Target: a width of the top valence band of 1.01 eV ± 0.01 eV for GaCuSe2 (chalcopyrite). Runs with PBEsol in the unnamed code vary the isotropic strain until the target is met. Runs are possible only at -3, -2.25, -1.5, -0.75 and 0 %.

We start at −2.25 % and get 1.18 eV. The value lies above the target, and a single point gives no direction. We therefore try −1.5 % and get 1.12 eV. The linear estimate from the last two runs is about −0.12 %. We run at 0 %, the closest available setting, and get 1.02 eV. The value falls within the tolerance. No further run is needed.

The table below lists all runs in the order in which they were made.

| strain (%) | top valence band width (eV) |
|---|---|
| −2.25 | 1.18 |
| −1.5 | 1.12 |
| 0 | 1.02 |